# Selecting from crystals of space group Pm that contain phosphorus by band gap

Here the search runs over 10 crystals of space group Pm that contain phosphorus, seeking a band gap of 0.84 eV within 0.04 eV. We compute one candidate at a time, with PW91 in GPAW 26.7.0. Structural relaxation was carried out earlier with PBE and not repeated for these calculations.

The candidates and their known mean atomic masses are as follows.

| candidate | mean atomic mass (u) |
|---|---|
| Si3Ge3P8 | 39 |
| AlGa3B2P6 | 37 |
| Al4Sb2AsP | 57 |
| Al2BP3 | 26 |
| AlGaSbP | 62 |
| Al3GaB2P6 | 30 |
| AlGaBP3 | 33 |
| Ga2BP3 | 41 |
| Si5GeP8 | 33 |
| Al3GaIn4As2P6 | 59 |

Earlier results for crystals of space group Pm that contain phosphorus show that those with a higher mean atomic mass mostly have a smaller band gap. This guides the choice of the next candidate.

1. Our first choice is Al2BP3. Its band gap is 0.94 eV.
2. The result lies above the target. We therefore move to Al3GaB2P6, with a higher mean atomic mass of 30 u, and obtain 0.91 eV.
3. A straight line through the last two results puts the target at a mean atomic mass of about 39 u. Of the candidates left, Si3Ge3P8 comes nearest (39 u), and it gives 0.00 eV.
4. That is too low, so next we take a crystal with a lower mean atomic mass: AlGaBP3, whose mean atomic mass is 33 u. It gives 0.90 eV.
5. The value exceeds the target, so we turn to a crystal with a higher mean atomic mass. For AlGa3B2P6, at 37 u, the result is 0.86 eV.

So this crystal is the answer, matching 0.84 eV closely enough.